Using GPAW 26.7.0 with PBE, we search for the pressure at which the density of Al4Cu11Ag (P-4m2) equals 7.475 g/cm³ within 0.020 g/cm³. The set of available settings is limited to 0, 3, 6 and 9 GPa.

The first run, at 0 GPa, gives 7.302 g/cm³. At this stage the value is too low. We know that pressure raises the density, so we move to 3 GPa and obtain 7.467 g/cm³. This is within the tolerance, so the search stops here.